For TaSe2 (P6_3/mmc), we look for the strain along [1-100] under uniaxial stress at which the uniaxial stress comes to -3.4 GPa, within 0.4 GPa. Each run is a calculation with r2SCAN+D3(BJ) in the unnamed plane-wave code. Calculations are available only at the following settings: -2.4, -1.2, +1.2 and +2.4 %.

Our starting point is +2.4 %, which gives 3.5 GPa. The value so far is too high. Since more stretching needs more tensile stress, the next setting should lie on the side this indicates, so we try +1.2 %. It gives 1.8 GPa. If we draw a straight line through the last two results, it meets the target near -2.5 %. We run at -2.4 %, the closest setting available, and obtain -3.6 GPa. This lies close enough to the target, and we stop here.

To summarize, the table that follows gives each run in turn, in the order in which they were made.

```
strain (%)  uniaxial stress (GPa)
2.4                           3.5
1.2                           1.8
-2.4                         -3.6
```